The pressure at which Pd (fcc) reaches a chosen volume per atom

The question was at which pressure the volume per atom of Pd (fcc) comes to 15.01 Å³, within 0.02 Å³. I answered it by calculations with r2SCAN in the unnamed plane-wave code. Only the settings -1, 0, 0.3, 0.7, 5 and 10 GPa can be run, and no values in between.

At 0 GPa, the first calculation gave 14.95 Å³.

With the result too low, I relied on the fact that pressure lowers the volume per atom. That points towards -1 GPa, which gave 15.01 Å³.

With this result the target is met within the tolerance, after two runs.